## Finding the pressure that gives ZnSnO2 (Pm) a chosen lattice parameter b

The task is to find the pressure at which the lattice parameter b of ZnSnO2 (Pm) reaches 3.21 Å, within 0.02 Å. Calculations with MACE-MPA-0 in MACE answer it. Settings are fixed in advance. They are 0, 4, 8 and 16 GPa, and runs are possible at these only.

The search starts at 0 GPa. The result is 3.39 Å.

The value so far is too high. It is known that pressure usually shortens the lattice parameters. The next setting is therefore 4 GPa. It gives 3.29 Å.

A linear estimate from the last two runs points to about 7.2 GPa. The closest setting that can be used is 8 GPa. The result there is 3.21 Å.

The result meets the target of 3.21 Å within the tolerance. The search stops after three runs.